The aim is to find the share of Cs replaced by Na at which CsRbO2 (Pmmn) has a density of 3.287 g/cm³, to within 0.050 g/cm³. Each run uses PBE+D3 in SIESTA 5.4.2. No setting other than 0, 16.7, 66.7, 83.3 and 100 % is available for a run.

Starting at 16.7 %, the calculation returns 4.065 g/cm³. A second point is needed, as the first is too high and says nothing about the trend. At 0 % the value is 4.260 g/cm³.

A straight line through the last two runs reaches the target at about 83 %. The nearest available setting is 83.3 %, which gives 3.458 g/cm³. The last step went the right way but not far enough. The next run, at 100 %, gives 3.295 g/cm³. With the target at 3.287 g/cm³, the result falls within the tolerance. The search therefore stops.